The aim is to find the biaxial strain in the (0001) plane at which AlInAsP (P3m1) has a band gap of 1.288 eV, to within 0.010 eV. Each trial setting is calculated with PBE using GPAW. Before these calculations, all structures were relaxed with a different method, PBEsol. Runs are available at -1.2, 0, +1.2 and +2.4 % and at no other settings.

The search opens with a run at 0 %, which gives 1.256 eV.
That is below the target. To learn which way to go we need a second point, and at +2.4 % the result is 1.084 eV.
That moved away from the target. We therefore try -1.2 %, on the opposite side, and get 1.282 eV.
That is within the tolerance, and the search stops here, after three runs in total.

The table below lists every run described above, in the order in which it was made.

| strain (%) | band gap (eV) |
|---|---|
| 0 | 1.256 |
| 2.4 | 1.084 |
| -1.2 | 1.282 |